# Picking out one of the crystals that contain scandium with a given volume per atom

Which of these 8 crystals that contain scandium has a volume per atom of 13.040 Å³, give or take 0.300 Å³? We go through them one by one, computing the volume per atom with PET-OMat-S in UPET. To guide the choice, this is the mean atomic mass of every candidate, already known:

```
candidate           mean atomic mass (u)
ScGe (Cmcm)                         58.8
Sc2MnSe4 (spinel)                   65.8
Sc5C3N (P6_3mc)                     30.5
Sc2AlGaN4 (P3m1)                    30.3
Sc3Cu (Cu3Au type)                  49.6
ScAlInN3 (C2/c)                     38.1
YSc2InN4 (Pmmm)                     43.7
Sc2BC2 (I4/mmm)                     24.9
```

So, going by earlier results for crystals that contain scandium, a higher mean atomic mass mostly means a larger volume per atom, and that is how the candidate is chosen.

The first candidate is Sc2BC2, with a volume per atom of 11.899 Å³.

The value is too low. The next choice is therefore Sc2AlGaN4, which has a higher mean atomic mass of 30.3 u, and its result is 12.907 Å³.

That matches the target of 13.040 Å³, so this is the crystal the search was after.